# Tuning the band gap of GaCuAsCl (I2_12_12_1) by varying the pressure

Using PBE+D3(BJ) in CP2K, we searched for the pressure at which the band gap of GaCuAsCl (I2_12_12_1) came to 0.58 eV, within 0.02 eV. The crystal structures used here had been relaxed beforehand with PBE. For this question, the available settings were 0, 2, 4 and 8 GPa, and each run used one of these values.

The first setting tried was 2 GPa, and the result was 0.30 eV.
The value was below the target. Since one run could not show the direction, a second run was made at 4 GPa, which gave 0.42 eV.
A linear estimate from the last two runs put the target at about 6.7 GPa. The closest setting available was 8 GPa, and the run there gave 0.59 eV.
This met the target of 0.58 eV within the tolerance, so the search was complete.